Adjusting the thickness of a film with (10-10) faces to set the mean nearest-neighbour distance of CuPtSn2 (P-3m1)

The question here is at which thickness of a film with (10-10) faces the mean nearest-neighbour distance of CuPtSn2 (P-3m1) reaches 2.629 Å, within 0.001 Å. We answer it with PET-MAD-S 1.6 calculations in UPET. For this question the available settings are 3.5, 7, 10.6 and 14.1 Å. Intermediate values cannot be run.

Our starting point is 14.1 Å, which gives 2.639 Å. Because the first run already sat at the end of the range and came out too high, every remaining setting lies on one side of it. We therefore continued with 7 Å and obtained 2.629 Å. The result lies within the tolerance, which completes the search after two runs.